Finding a suitable effective electron mass among crystals that contain zirconium

The task was to find which of 8 crystals that contain zirconium had an effective electron mass of 0.260 mₑ, within 0.020 mₑ. The effective electron mass was calculated with PBE in Elk 10.4.9 for one candidate at a time. The crystal structures used here had been relaxed beforehand with PBEsol.

The table below lists the minimum direct gap of each candidate, taken from earlier calculations.

```
candidate         structure  minimum direct gap (eV)
ZrSe2              P4_2/nmc                    0.509
ZrSnO3     cubic perovskite                    1.775
KNaZrN2               P-4m2                    1.802
ZrO2               P4_2/nmc                    4.158
Li2ZrN2               P-3m1                    2.411
CaZrO3     cubic perovskite                    3.656
ZrO2               fluorite                    3.851
PbZrO3     cubic perovskite                    2.468
```

Since earlier results for crystals that contain zirconium mostly paired a larger minimum direct gap with a larger effective electron mass, this was used to decide which candidate to try. I started with CaZrO3, which gave 0.516 mₑ. This was too high, so a crystal with a smaller minimum direct gap was chosen next: PbZrO3, whose minimum direct gap was 2.468 eV. It gave 0.274 mₑ. The result was within the tolerance, so this crystal was the one looked for.